# Which of the crystals of four elements has the wanted volume per atom

The question is which of 8 crystals of four elements has a volume per atom of 17.82 Å³ to within 0.40 Å³. The volume per atom is obtained candidate by candidate from rev-vdW-DF2 calculations in VASP 6.6.1.

The mean atomic mass is already known for every candidate and is listed below:

| candidate | structure | mean atomic mass (u) |
|---|---|---|
| ZnCuSn2O4 | P4mm | 53.79 |
| Hf2TiSe3S3 | P3m1 | 81.99 |
| AlB3As2N2 | Pmm2 | 29.66 |
| In2GeBi2S7 | P-3m1 | 78.72 |
| TiPbSeO2 | Pmm2 | 73.21 |
| ScInBiI | P-6m2 | 123.91 |
| Si3GeSnC3 | P3m1 | 38.95 |
| Mo4TeSe4S3 | P3m1 | 76.96 |

Earlier results for crystals of four elements show that those with a higher mean atomic mass mostly have a larger volume per atom, and we use this to guide the choice of the next candidate.

The search starts with In2GeBi2S7, for which the result is 23.56 Å³.

The value is too high. A lower mean atomic mass should help, so we take ZnCuSn2O4, whose mean atomic mass is 53.79 u, and obtain 16.64 Å³.

That is too low, so the next candidate should have a higher mean atomic mass: TiPbSeO2, with 73.21 u, which gives 18.00 Å³.

The search is thus finished after three runs, since this crystal is the one we set out to find.